## Selection of a crystal with a given band gap from crystals of four elements

Which of 15 crystals of four elements has a band gap of 1.903 eV, within 0.100 eV? The band gap is calculated with r2SCAN in VASP 6.6.1, one candidate at a time. All crystal structures had first been relaxed with PBEsol before the values were calculated. The following table gives the mean atomic mass, already known, for every candidate.

| candidate | structure | mean atomic mass (u) |
|---|---|---|
| BeCdSeS | R3m | 58.1 |
| Ti2MoSnS8 | C2/m | 47.2 |
| Si2Ge3Pb2C | Fmm2 | 87.6 |
| Ba6TiSiO10 | I-42m | 58.9 |
| GeSnTeS | R3m | 87.8 |
| SrCaTi2O6 | I-42m | 31.9 |
| KLaNb2O6 | P4/mmm | 46.0 |
| AlGaSbP | Cm | 62.4 |
| MgCr4CoO8 | F-43m | 29.9 |
| MnFe2Pd5Pt2 | P4mm | 108.9 |
| Ti2SnPb3O9 | Pm | 65.3 |
| W2MoS6O3 | Cmmm | 58.7 |
| ZrTiGe2O6 | I4mm | 38.0 |
| AlCoNiPt | Pmmm | 84.9 |
| Li3Al2GaO6 | C2/m | 20.0 |

The choice is guided by earlier results for crystals of four elements, in which the band gap is mostly smaller where the mean atomic mass is higher. For BeCdSeS, the first candidate, a band gap of 1.641 eV is calculated. As the value lies below the target, Ti2MoSnS8 is selected, having a lower mean atomic mass of 47.2 u. It gives 0.000 eV. For Ti2MoSnS8, the rule of thumb fails, as the result departs from the target. Other factors besides the mean atomic mass must play a part, and the search proceeds. Since the result is too low, a lower mean atomic mass is required. The candidate Li3Al2GaO6 (20.0 u) gives 6.043 eV. A straight line through the last two results puts the target at a mean atomic mass of about 38.6 u. Of the remaining candidates, ZrTiGe2O6 comes nearest (38.0 u) and gives 1.839 eV. This crystal is accordingly taken as the one that was looked for, and no further crystals are examined.